**Biaxial strain in the (100) plane required for a target Fermi velocity in ZrS (P4/nmm)**

This record addresses the following question: at which biaxial strain in the (100) plane does the Fermi velocity of ZrS (P4/nmm) reach 4.85 ×10⁵ m/s, within 0.02 ×10⁵ m/s? The answer is determined by calculations with r2SCAN in GPAW. Calculations are available only at the following settings: -1, 0, +1 and +2 %.

A first calculation at 0 % gives 5.10 ×10⁵ m/s. As the result exceeds the target and its dependence is not yet known, a further run is made at +1 %. It gives 4.97 ×10⁵ m/s. On a straight line through the last two results, the target lies at approximately +1.9 %. At +2 %, the closest available setting, the value is 4.86 ×10⁵ m/s. As the result falls within the tolerance, the search is complete.